### Screen of crystals that contain gallium by band gap

Using PBEsol+D3(BJ) in GPAW, the band gap is calculated candidate by candidate until one of the 11 crystals that contain gallium comes within 0.04 eV of 0.22 eV. For the crystal structures, a prior relaxation with LDA was used. Below, each candidate is shown with its mean atomic mass, which is available in advance.

```
candidate,structure,mean atomic mass (u)
AlGa2Sb3,P3m1,88.62
Al2GaIn3N6,P31m,46.02
GaIn5As6,Pm,91.11
GaIn2Sb3,P3m1,110.77
Ga4Sb2AsP,I-4,78.54
AlGaSb4P3N3,P3m1,59.89
Ga5As4P,I-4,67.93
GaIn2P3,P3m1,65.38
GaIn5As3P3,Pm,80.13
GaIn5P6,Pm,69.14
GaInO3,R-3,46.51
```

Earlier results for crystals that contain gallium show that those with a higher mean atomic mass mostly have a smaller band gap. This guides the choice of candidates. The first candidate is GaIn5As6, and its band gap comes out as 0.00 eV. With the result too low, GaIn5As3P3 follows, having a lower mean atomic mass of 80.13 u. It gives 0.24 eV. The target of 0.22 eV is met by GaIn5As3P3, at 0.24 eV, and the search ends after two runs.